## Search for a specific lattice parameter c among crystals of space group P-62c that contain nitrogen

The question is which of 8 crystals of space group P-62c that contain nitrogen has a lattice parameter c of 6.20 Å, within 0.01 Å. The lattice parameter c was calculated for one candidate at a time, with PBEsol in VASP 6.6.1.

Below, the candidates are listed with their mean atomic mass, known in advance.

| candidate | mean atomic mass (u) |
|---|---|
| W2MoN3 | 84.28 |
| W3PN2 | 101.75 |
| TiTaNbN3 | 60.62 |
| V2WN3 | 54.62 |
| Ta2NbN3 | 82.80 |
| W3P2N | 104.58 |
| TiTaWN3 | 75.78 |
| TaW2N3 | 98.44 |

Among crystals of space group P-62c that contain nitrogen, a higher mean atomic mass has generally gone together with a larger lattice parameter c in earlier results. The selection here is guided accordingly.

Starting with TiTaWN3, the result is 5.63 Å. The value is too low. Moving to a higher mean atomic mass, the next candidate was W3P2N, with 104.58 u, and it gave 6.21 Å. With this result, the crystal sought has been found, after two runs.